**Finding the strain along [1-100] under uniaxial stress at which NbN (WC type) reaches a given density**

We wish to determine the strain along [1-100] under uniaxial stress for which NbN (WC type) has a density of 7.87 g/cm³, allowing a tolerance of 0.01 g/cm³. Each trial is a calculation with r2SCAN, carried out in VASP. The search is restricted to the settings at which runs can be performed, namely 0, +1, +2 and +3 %.

A first calculation at +2 % gives a value of 7.92 g/cm³.

We know from physics that stretching a crystal usually lowers its density. With the present value too high, the appropriate next setting is +3 %, and the calculation there gives 7.87 g/cm³.

The result is within the tolerance, so the target of 7.87 g/cm³ is met and no further runs are needed.